Goal: a lattice parameter a of 17.189 Å (within 0.020 Å) for Ge7TeSe6 (C2/m), to be reached by adjusting the pressure. All runs used r2SCAN in GPAW 26.7.0. Settings available for the runs: 0, 1.5, 3 and 4.5 GPa. Nothing in between could be run.

Run 1 was made at 0 GPa and gave 17.474 Å.

Since the value was too high and pressure usually shortens the lattice parameters, the setting was moved to 1.5 GPa. That run gave 17.322 Å.

A straight line through the last two runs reached the target at about 2.8 GPa. The nearest available setting was 3 GPa, which gave 17.195 Å.

The result lay within the tolerance, so the search stopped there.